The question is which of 13 films with (101) faces that contain silicon has a surface energy of 1.22 J/m², within 0.04 J/m². The surface energy is calculated with MACE-MPA-0 in MACE, one candidate at a time.

Earlier calculations give the mean nearest-neighbour distance for each candidate, as shown below.

```
candidate,crystal structure,film,mean nearest-neighbour distance (Å)
Co5Si3Ge2(101),P4/mmm,10.8 Å,2.329
SiO2(101),rutile,9.0 Å,1.694
NiRuSi4(101),P4/mmm,6.3 Å,2.333
MnSi2(101),I4/mcm,3.6 Å,2.332
LaFeSi(101),P4/nmm,10.5 Å,2.473
TiNiSi4(101),P4/mmm,6.3 Å,2.364
Hf2Si(101),I4/mcm,10.0 Å,2.703
WSi2(101),I4/mmm,6.0 Å,2.543
NbNiSi(101),P4_2/mmc,9.9 Å,2.349
Zr2Si(101),I4/mcm,4.1 Å,2.720
Ta2Si(101),I4/mcm,7.7 Å,2.590
CoPtSi4(101),P4/mmm,9.6 Å,2.341
CoNiSi4(101),P4/mmm,9.2 Å,2.303
```

Among films with (101) faces that contain silicon, a larger mean nearest-neighbour distance has in earlier results mostly gone with a higher surface energy, which served as a guide in choosing the next candidate. The initial candidate, MnSi2(101), has a calculated surface energy of 1.17 J/m². The result lies below the target, and the search moves to a larger mean nearest-neighbour distance. For TiNiSi4(101) (2.364 Å) the calculation yields 1.24 J/m². This crystal is therefore the one that was sought, and the search ended there.